Question: what biaxial strain in the (001) plane gives TaC (rock salt) a volume per atom of 10.66 Å³, within 0.02 Å³? Runs at several settings with PET-OMAD-S in UPET answer it. Only the following settings can be run: -2.4, -1.6, -0.8 and 0 %.

A first calculation at −0.8 % gives 10.80 Å³. Current value: too high. Because stretching a crystal usually gives it more volume, the search moves toward −1.6 %. Result: 10.66 Å³. Since this lies within the tolerance, the setting is accepted and the search ends.